For TiVMoN3 (Imm2) I look for the pressure that brings the lattice parameter c to 8.9267 Å within 0.0040 Å. The runs are LDA calculations done in SIESTA 5.4.2. Only the settings 0, 3, 6 and 9 GPa are open to calculation.

I start at 0 GPa and obtain 8.9544 Å.

The value so far is too high. Since pressure usually shortens the lattice parameters, I move to 6 GPa, which gives 8.9003 Å.

A straight line through the last two runs reaches the target at about 3.1 GPa. The nearest setting available is 3 GPa, which gives 8.9271 Å.

With this value inside the tolerance, the search is complete after three runs.

The following table collects the runs I have described, kept in the order I ran them.

| pressure (GPa) | c (Å) |
|---|---|
| 0 | 8.9544 |
| 6 | 8.9003 |
| 3 | 8.9271 |